This search aims to identify, among 8 crystals of space group R3m, one whose minimum direct gap equals 2.283 eV within 0.100 eV. The minimum direct gap of each candidate is computed individually with HSE06 in VASP. The geometries were not optimized with the present method. They had been relaxed with PBE in advance.

The mean atomic mass is already known for each candidate and is listed in the following table.

| candidate | mean atomic mass (u) |
|---|---|
| MgHgTeSe | 107.9 |
| KLaTeS | 84.4 |
| KYTeS | 71.9 |
| GaInSbAs | 95.3 |
| BaCO3 | 39.5 |
| ScAlN2 | 25.0 |
| MgCdTeS | 74.1 |
| ScInN2 | 46.9 |

In earlier results for crystals of space group R3m, the mean atomic masses and minimum direct gaps mostly move in opposite directions: a higher mean atomic mass goes with a smaller minimum direct gap. The search draws on this.

Beginning with BaCO3, the calculation yields a minimum direct gap of 6.265 eV.

Because the result lies above the target, the choice falls on a crystal with a higher mean atomic mass, namely GaInSbAs (95.3 u). The calculated value is 0.247 eV.

The straight line defined by the two most recent results reaches the target at a mean atomic mass near 76.4 u. Accordingly, MgCdTeS is calculated next, its mean atomic mass of 74.1 u being the closest among those left. The result is 1.528 eV.

Since the value falls short of the target, the next candidate should have a lower mean atomic mass. The calculation for KYTeS, whose mean atomic mass is 71.9 u, gives 2.997 eV.

The search was closed after four runs. The range in which the sought mean atomic mass should lie, 71.9 u to 74.1 u, was inferred from the accumulated results and the guiding rule. No untried candidate falls within it. The closest result was 2.997 eV, obtained for KYTeS.